Exercise: which of 11 crystals of three elements has a maximum zone-centre phonon frequency without LO shift of 198.94 cm⁻¹, within 20.00 cm⁻¹? The maximum zone-centre phonon frequency without LO shift is calculated with revPBE in GPAW 26.7.0, one candidate at a time.

Each candidate's mean atomic mass is available from the start:

<table>
<tr><th>candidate</th><th>mean atomic mass (u)</th></tr>
<tr><td>AlBiSb2 (P-4m2)</td><td>120</td></tr>
<tr><td>GaInAs2 (P-4m2)</td><td>84</td></tr>
<tr><td>CaGa2P2 (P6_3/mmc)</td><td>48</td></tr>
<tr><td>GaAlN2 (P3m1)</td><td>31</td></tr>
<tr><td>LiInTe2 (P-4m2)</td><td>94</td></tr>
<tr><td>Zn2TeSe (P3m1)</td><td>84</td></tr>
<tr><td>GaBP2 (P3m1)</td><td>36</td></tr>
<tr><td>HfNiSn (half-Heusler)</td><td>119</td></tr>
<tr><td>RbPbI3 (cubic perovskite)</td><td>135</td></tr>
<tr><td>MgBe2As2 (P-3m1)</td><td>38</td></tr>
<tr><td>GaAlP2 (P3m1)</td><td>40</td></tr>
</table>

For crystals of three elements, earlier results show that those with a higher mean atomic mass mostly have a lower maximum zone-centre phonon frequency without LO shift, so the choice follows mean atomic mass.

Candidate 1 is GaAlP2, which gives 418.20 cm⁻¹. To bring the value down, we choose a higher mean atomic mass. GaInAs2 has 84 u and gives 225.32 cm⁻¹. By a straight line through the last two points, the target needs a mean atomic mass near 90 u. LiInTe2, with 94 u, is closest among the rest and yields 294.35 cm⁻¹. LiInTe2 goes the wrong way, contrary to the rule of thumb. So mean atomic mass is not the whole story. We go on. Since the value is too high, HfNiSn follows, its mean atomic mass being higher at 119 u. It yields 217.61 cm⁻¹. This is the crystal sought, found after four runs.